### Search among crystals of four elements for a given maximum zone-centre phonon frequency without LO shift

Target: a maximum zone-centre phonon frequency without LO shift of 538.18 cm⁻¹, within 20.00 cm⁻¹, among 10 crystals of four elements. Each candidate is calculated in turn with SevenNet-0+D3(BJ) in SevenNet 0.13.0. Earlier calculations provide the mean nearest-neighbour distances below for the candidates.

| candidate | mean nearest-neighbour distance (Å) |
|---|---|
| LaScPbO4 (I4mm) | 2.14 |
| Bi3SbTe3S3 (R3m) | 2.91 |
| AlGa2InO6 (P-3m1) | 1.97 |
| LaLuAl2O6 (Pm) | 1.95 |
| ScTaPb2O6 (P4/mmm) | 2.15 |
| ScAl2GaN4 (P-42m) | 1.94 |
| MgZnCd2O4 (P3m1) | 2.04 |
| HfSiGe2O8 (C2/m) | 1.86 |
| BaAl2SnO6 (R32) | 2.01 |
| Li2GePbTe4 (I-4) | 2.71 |

In crystals of four elements, earlier results link a larger mean nearest-neighbour distance mostly to a lower maximum zone-centre phonon frequency without LO shift. This trend guides which candidate comes next.

First, AlGa2InO6 is calculated: 672.18 cm⁻¹. The value is above the target. A candidate with a larger mean nearest-neighbour distance, LaScPbO4 at 2.14 Å, gives 548.79 cm⁻¹. LaScPbO4 gives 548.79 cm⁻¹ and so meets the target, after two runs.